Which strain along [11-20] under uniaxial stress gives V2AlC (P6_3/mmc) a volume per atom of 11.30 Å³, within 0.01 Å³? Each run is an LDA calculation in CP2K. The available settings are -1.2, 0, +1.2 and +2.4 %, and no runs can be made at other values.

Run 1 at 0 % yields 11.39 Å³.

The last result is too high, and stretching a crystal usually gives it more volume. The next run therefore uses -1.2 % and gives 11.31 Å³. This is within the tolerance, so the search ends.